# Setting the lattice parameter c of SiGe (P1) by pressure

Which pressure gives SiGe (P1) a lattice parameter c of 5.7010 Å? A deviation of up to 0.0100 Å is accepted. The lattice parameter c is calculated with AM05 in SIESTA 5.4.2. The choice of setting is limited to 0, 2.5, 5 and 10 GPa.

A first calculation at 0 GPa gives 5.8952 Å. Current value: too high. Because pressure usually shortens the lattice parameters, we move to 2.5 GPa. Result: 5.8377 Å. A linear estimate from the last two points gives about 8.4 GPa. We run the closest available setting, 10 GPa, and get 5.6973 Å. This meets the target, 5.7010 Å, within the tolerance. The search took three runs.